### Required biaxial strain in the (11-20) plane for a target volume per atom in CdS (wurtzite)

For CdS (wurtzite), which biaxial strain in the (11-20) plane gives a volume per atom of 24.26 Å³ within 0.02 Å³? Calculations with LDA in SIESTA 5.4.2 answer this. Runs are possible at 0, +0.5, +1 and +1.5 % only.

Run 1 at +1.5 % gives 24.37 Å³.
It is known that stretching a crystal usually gives it more volume. The value is too high, so +1 % is the next setting. It gives 24.27 Å³.
The result is close enough to 24.26 Å³. The search ends here, after two runs.